The aim is a Grüneisen parameter of 1.212 (tolerance 0.005) for NaAlSi (P4/nmm), to be reached by varying the pressure. Calculations use PBEsol in VASP. Runs can be carried out only at 0, 2, 4 and 6 GPa, with no intermediate settings.

A first calculation at 4 GPa returns 1.246. The value is too high. To learn which way to move, a second run at 2 GPa is made, giving 1.294.

Drawing a straight line through the last two results points to about 5.4 GPa. The run at 6 GPa, closest to this, gives 1.210. The result is close enough to the target of 1.212, so no further runs are needed.